Biaxial strain in the (0001) plane needed to reach a target mean nearest-neighbour distance in ZnS (R3m)

We look for the biaxial strain in the (0001) plane at which the mean nearest-neighbour distance of ZnS (R3m) equals 2.3305 Å, allowing a tolerance of 0.0004 Å. The answer comes from calculations with PBEsol in VASP. The data set covers the settings 0, +1.5, +3 and +4.5 % and no others.

At +1.5 %, the starting point, the result is 2.3272 Å.

Because stretching a crystal usually moves its atoms apart, a result that is too low tells us which side to search on. The next run uses +4.5 % and gives 2.3314 Å.

The target lies between the results at +1.5 % and +4.5 %, so the next run is at +3 %, between the two. It gives 2.3304 Å.

Since this lies within the tolerance, the search is finished.